## Matching a desired density across crystals of three elements

The aim was to identify, among 12 crystals of three elements, a crystal whose density is 5.811 g/cm³ to within 0.100 g/cm³, with each candidate calculated in turn by PBEsol+D3(BJ) in Quantum ESPRESSO 7.5.

For every candidate, the mean atomic mass was available beforehand and is given below.

| candidate | mean atomic mass (u) |
|---|---|
| Cd4Te3Se (Pmm2) | 113.9 |
| Mg4Te3Se (Pmm2) | 69.9 |
| CdZnS2 (P-4m2) | 60.5 |
| ZnCdSe2 (P-4m2) | 83.9 |
| Na3ClO (Pm-3m) | 24.1 |
| Zn4Te3Se (Pmm2) | 90.4 |
| SiC2N4 (Pn-3m) | 15.4 |
| Mg3ZnSe4 (Pm-3m) | 56.8 |
| Al2AsP (P3m1) | 40.0 |
| AlInP2 (P3m1) | 50.9 |
| AuSi2P3 (Imm2) | 57.7 |
| K3ClO (Pm-3m) | 33.7 |

Earlier results for crystals of three elements show that those with a higher mean atomic mass mostly have a higher density. This guides the choice among the candidates.

The search starts with Na3ClO, which yields a density of 2.331 g/cm³.

The value lies below the target, and the next candidate, Zn4Te3Se, has a higher mean atomic mass of 90.4 u. It yields 5.874 g/cm³.

With this result, the search has found the crystal it was looking for, after two runs.